Search over biaxial strain in the (001) plane for a set strain normal to the plane of RbZn4As3 (P4/mmm)

The strain normal to the plane of RbZn4As3 (P4/mmm) should come to -1.19 % (tolerance 0.10 %). The biaxial strain in the (001) plane is varied, and each setting is calculated with PBE in the unnamed plane-wave code. We can set up runs at -1.5, -0.75, +0.75 and +1.5 % and at no other setting.

Run 1, at -0.75 %, yields 0.54 %. Current value too high. As a crystal that is stretched in a plane usually gets thinner across it, +0.75 % is the setting to try now. It gives -0.54 %. The last two runs, joined by a straight line, put the target near +1.65 %. Next is +1.5 %, the nearest available, with -1.23 %. That is within the tolerance of the target, so the search stops here.